# The mean nearest-neighbour distance of SiGe (P3m1) as a function of pressure

Using PBE in VASP 6.6.1, we search for the pressure that gives SiGe (P3m1) a mean nearest-neighbour distance of 2.3956 Å, within a tolerance of 0.0020 Å. In this set of calculations, runs are possible at 0, 1, 2 and 4 GPa and nowhere in between.

Starting at 0 GPa, we obtain 2.4072 Å.

So far the result is too high. We know that pressure usually brings the atoms closer together. That points us to 1 GPa, and this run gives 2.3970 Å. This is within the tolerance, and no further runs are needed.